Search among films that contain iodine for a specified electron affinity

The aim was to find which of 8 films that contain iodine has an electron affinity of 3.608 eV to within 0.070 eV. Candidates were calculated one after another with CP2K at the LDA level.

For each candidate, the band gap obtained in earlier calculations is summarized in the table below.

| candidate | crystal structure | film | band gap (eV) |
|---|---|---|---|
| CsICl2(11-20) | R-3m | 9.0 Å | 1.8 |
| In2IBr(010) | Amm2 | 7.0 Å | 1.3 |
| CsI(001) | – | 8 Å, Cs at the surface | 3.9 |
| TlI(001) | – | 8 Å, Tl at the surface | 2.9 |
| Ca2IN(11-20) | R-3m | 5.6 Å | 0.6 |
| Hg2AsI(11-20) | R3m | 4.5 Å | 2.1 |
| KI(001) | – | 8 Å, K at the surface | 3.6 |
| RbI(001) | – | 8 Å, Rb at the surface | 3.6 |

Candidates were selected with the help of earlier results for films that contain iodine, which show that a larger band gap mostly coincides with a smaller electron affinity.

Initially, KI(001) was calculated, and its electron affinity was found to be 2.257 eV. A crystal with a smaller band gap was required, since the result was too low. For CsICl2(11-20), with 1.8 eV, the calculation yielded 4.029 eV. A straight line through the last two results put the target at a band gap of about 2.2 eV. Of the candidates left, Hg2AsI(11-20) came nearest, at 2.1 eV, and gave 3.649 eV. With this value, the crystal sought was found, and no further candidates were examined.